At which biaxial strain in the (0001) plane the in-plane stress of Si8Ge3Sn (P3m1) reaches -4.931 GPa, within 0.500 GPa, is determined below by a series of PBEsol calculations in GPAW. The available runs are restricted to the settings -2.4, -1.2, +1.2 and +2.4 %.

A first calculation at +2.4 % gives 4.055 GPa.

The last value was too high. Because more stretching needs more tensile stress, the search continued at +1.2 %, where the value is 2.052 GPa.

A straight line through the last two runs reaches the target at about -3.0 %. The nearest available setting is -2.4 %, which gives -4.957 GPa.

The result agrees with the target of -4.931 GPa within the tolerance, so no further run is needed.